Search over share of Sb replaced by N for a target lattice parameter a in InSb (zinc blende)

For InSb (zinc blende), the share of Sb replaced by N was sought at which the lattice parameter a equalled 5.19 Å to within 0.08 Å. All runs used PBEsol in Quantum ESPRESSO 7.5. Only the settings 0, 25, 75 and 100 % were available for runs.

The starting point was 75 %. The result was 5.36 Å. Too high. A further run at 100 % was made to establish the direction and returned 4.98 Å. Although 5.19 Å fell between the results for 75 % and 100 %, neither was within the tolerance, and these two settings were adjacent. The closest run was 75 %, which gave 5.36 Å. By linear interpolation, the target corresponded to about 86 %.